Which of 12 crystals of three elements has a band gap of 2.996 eV, within 0.100 eV? We answer this by calculating the band gap with HSE06 in the unnamed code, one candidate after the other.

Earlier calculations give the formation energy of each candidate, listed in the table below.

<table>
<tr><th>candidate</th><th>structure</th><th>formation energy (eV/atom)</th></tr>
<tr><td>ScSbO3</td><td>R3m</td><td>−2.452</td></tr>
<tr><td>ZrTi2C3</td><td>Immm</td><td>−0.944</td></tr>
<tr><td>MgCd5Te6</td><td>Pm</td><td>−0.672</td></tr>
<tr><td>MgGeS3</td><td>R-3</td><td>−0.698</td></tr>
<tr><td>Ti3Zn2W</td><td>P4/mmm</td><td>−0.129</td></tr>
<tr><td>YIn3O6</td><td>R3</td><td>−2.115</td></tr>
<tr><td>Sn4C3O</td><td>R-3m</td><td>0.843</td></tr>
<tr><td>Pd3PtSi8</td><td>Pm-3m</td><td>−0.289</td></tr>
<tr><td>LaZnSi</td><td>P6_3/mmc</td><td>−0.717</td></tr>
<tr><td>ZrNiSi2</td><td>Pmn2_1</td><td>−0.690</td></tr>
<tr><td>CdSnO3</td><td>R3c</td><td>−1.435</td></tr>
<tr><td>Lu2NiO4</td><td>I4/mmm</td><td>−2.750</td></tr>
</table>

The search is guided by a trend seen in earlier results for crystals of three elements. Those with a higher formation energy mostly have a smaller band gap. We start with Pd3PtSi8, which gives 0.000 eV. Since the value is too low, we pick ScSbO3, whose formation energy is lower at −2.452 eV/atom. The calculation gives 4.724 eV. Drawing a straight line through the last two results, we expect the target near a formation energy of −1.661 eV/atom. The closest remaining candidate is CdSnO3 at −1.435 eV/atom, which gives 2.499 eV. That is too low, so the next candidate has a lower formation energy: YIn3O6, with −2.115 eV/atom. It gives 3.562 eV. The search ends here without a match. Judging from the results so far and the rule that guided the search, the crystal we want should have a formation energy between −2.115 eV/atom and −1.435 eV/atom, but none of the untried candidates falls in that range. The closest result was that of CdSnO3, at 2.499 eV.